### Tuning the uniaxial stress of TaNbO5 (Pmc2_1) through the strain along [010] under uniaxial stress

The aim of this part of the work was to locate the strain along [010] under uniaxial stress for which the uniaxial stress of TaNbO5 (Pmc2_1) equals −0.18 GPa within a tolerance of 0.02 GPa. The calculations were carried out with AM05 in SIESTA. Since runs are possible only at -1, -0.5, +0.5 and +1 %, the answer is restricted to these values.

An initial calculation at −0.5 % yields −0.13 GPa. It is known that more stretching needs more tensile stress. As the current result was too high, this pointed to −1 % as the next setting, and the run there gave −0.25 GPa. No available setting reached the target of −0.18 GPa within the tolerance. Although it lies between the results for the adjacent settings −1 % and −0.5 %, both miss it, with −0.5 % coming closest at −0.13 GPa. A straight line between the two results would reach the target at about −0.71 %.